Using GPAW with PBEsol, we go through 12 crystals of space group P3m1 that contain selenium, one at a time, to find a band gap of 0.4 eV within 0.1 eV. The candidates and their mean atomic mass, which is known in advance, are as follows.

| candidate | mean atomic mass (u) |
|---|---|
| Zn3TeSe2 | 80.28 |
| Hg8Se3S5 | 125.12 |
| Ge4TeSe4S3 | 69.18 |
| Sr3GeSe | 82.89 |
| Mg3TeSe2 | 59.74 |
| Pt4TeSe4S3 | 110.00 |
| Zn2CdHgSe4 | 94.96 |
| CrCuTeSe | 80.53 |
| MgZn2Se3 | 65.33 |
| BaBeSe2 | 76.07 |
| CuBiSe2 | 107.62 |
| Mg6TeSe4S | 51.78 |

For crystals of space group P3m1 that contain selenium, earlier results suggest a simple guide: a higher mean atomic mass usually comes with a smaller band gap.

First up is Zn2CdHgSe4. Its band gap is 0.1 eV.

The value falls short, so we look for a lower mean atomic mass. CrCuTeSe has 80.53 u and gives 0.0 eV.

This time the rule of thumb fails: CrCuTeSe takes us further from the target, which shows that the mean atomic mass alone does not decide the outcome. We continue. With the result below the target, the next choice is MgZn2Se3, which has a lower mean atomic mass of 65.33 u. Its result is 1.5 eV.

Linear estimate from the last two results: a mean atomic mass of about 76.48 u. The nearest remaining candidate is BaBeSe2, with 76.07 u, and it gives 0.8 eV.

We need to come down, so we try a higher mean atomic mass: Zn3TeSe2 at 80.28 u, which gives 0.5 eV.

This is close enough, so the search ends with this crystal after five runs.